### Volume per atom of Sr2TiSnO6 (I4/m) as a function of biaxial strain in the (100) plane

We want the biaxial strain in the (100) plane at which Sr2TiSnO6 (I4/m) has a volume per atom of 12.212 Å³, give or take 0.040 Å³. I used MACE-MPA-0 in MACE to find it. The settings available to me are -4.5, -3, -1.5 and 0 %, and nothing in between.

I started at 0 %. That gives 12.920 Å³. The current value is too high. The relevant fact here is that stretching a crystal usually gives it more volume. Following it, the next setting is -3 %. That run gives 12.434 Å³.

The linear estimate from the last two runs is about -4.4 %. I used -4.5 %, the closest setting, and got 12.198 Å³. This is close enough to 12.212 Å³. The search ends after three runs.